The density of states near the Fermi level of ZrTi3Si4 (Cmc2_1) is to be brought to 0.46 states/eV per atom, within 0.01 states/eV per atom, by adjusting the biaxial strain in the (100) plane. All runs use PBE in the unnamed plane-wave code. Only the settings -3, -1.5, 0, +1.5 and +3 % are accessible to the calculations.

The run at -1.5 % returns 0.38 states/eV per atom. The first value lies below the target. To determine which way to proceed, a second calculation is made at +1.5 %, giving 0.42 states/eV per atom.

On a linear estimate from the last two runs, about +4.5 % is required. The run at +3 %, closest to this, gives 0.45 states/eV per atom. This meets the target within the tolerance. The search concludes after three runs.